Finding the biaxial strain in the (001) plane at which InTe (C2/m) reaches a chosen maximum zone-centre phonon frequency without LO shift

The aim here is to find the biaxial strain in the (001) plane at which the maximum zone-centre phonon frequency without LO shift of InTe (C2/m) reaches 196.8 cm⁻¹, within 1.0 cm⁻¹. This is done with calculations using PBE+D3(BJ) in CP2K 2026.2. Calculations can only be carried out at the following settings: -4.5, -3, -1.5 and 0 %.

The first run, at -1.5 %, gives 189.1 cm⁻¹.

Because the result is too low and the direction is not yet known, a second run is made at -3 %. This gives 196.3 cm⁻¹.

With this value inside the tolerance, the search is finished.